### Band gap of BiTeCl (P6_3mc) as a function of strain along [0001] under uniaxial stress

At which strain along [0001] under uniaxial stress does the band gap of BiTeCl (P6_3mc) reach 1.010 eV, within 0.006 eV? Calculations with rVV10 in the unnamed code answer this. We can run at -0.75, 0, +0.75 and +1.5 %. No other settings are possible.

First run: at +0.75 %, the value is 1.022 eV.

Too high so far. To find the direction, we try 0 %. The result is 0.990 eV.

No setting meets the target. The results for the neighbours 0 % and +0.75 % bracket 1.010 eV, but both miss the tolerance. The nearest is +0.75 %, at 1.022 eV. Linear interpolation puts the target near +0.47 %.